This part of the work searches over pressure for GaAl3N4 (Pm-3m) until its band gap matches 2.016 eV to within 0.020 eV, using PBEsol calculations in VASP 6.6.1. Only 0, 4, 8 and 16 GPa are open to us as settings for the runs.

At 0 GPa, the starting point, the result is 1.788 eV. A value that is too low from the very end of the range narrows things down to one side. Our next run therefore used 8 GPa, and it returned 2.012 eV. This meets the target: 8 GPa gives 2.012 eV, after two runs.